Using PBEsol in Quantum ESPRESSO, we look for the pressure that brings the volume per atom of LaAlO3 (R-3c) to 10.320 Å³, with a tolerance of 0.030 Å³. The available settings are limited to 0, 3, 6, 9 and 12 GPa.

The first calculation is done at 0 GPa. It comes out at 10.754 Å³. Our current value is too high, and pressure lowers the volume per atom. The search therefore moves to 3 GPa, which gives 10.596 Å³. A linear estimate from the last two runs points to about 8.2 GPa. The nearest setting we can use is 9 GPa, and it gives 10.313 Å³. This lies within the tolerance around the target of 10.320 Å³, and the search stops after three runs.